Which crystal should we pick? The candidates are 11 crystals that contain gallium. The goal is a minimum direct gap of 2.859 eV, within 0.070 eV. We compute the minimum direct gap of each candidate separately, with vdW-DF-cx in VASP 6.6.1. Each candidate's mean atomic mass is known in advance. The table gives it:

| candidate | structure | mean atomic mass (u) |
|---|---|---|
| AlGaBP3 | P3m1 | 33 |
| GaAlN2 | P3m1 | 31 |
| AlGa2InTe4 | P3m1 | 99 |
| YGaN2 | P3m1 | 47 |
| AlGaTlP3 | P3m1 | 66 |
| ScGaN2 | P3m1 | 36 |
| Ga4TeSe2S | P3m1 | 75 |
| AlGaInP3 | P3m1 | 51 |
| GaInN2 | P3m1 | 53 |
| GaInSe2 | P6_3mc | 86 |
| GaN | zinc blende | 42 |

For crystals that contain gallium, past results show a trend. When the mean atomic mass is higher, the minimum direct gap is mostly smaller. We let this guide the search. The first candidate is GaN. Its minimum direct gap comes out at 1.727 eV. Since the value is too low, a crystal with a lower mean atomic mass is chosen next. This is GaAlN2, with 31 u, and it gives 2.850 eV. This crystal meets the target, 2.859 eV, and we stop after two runs.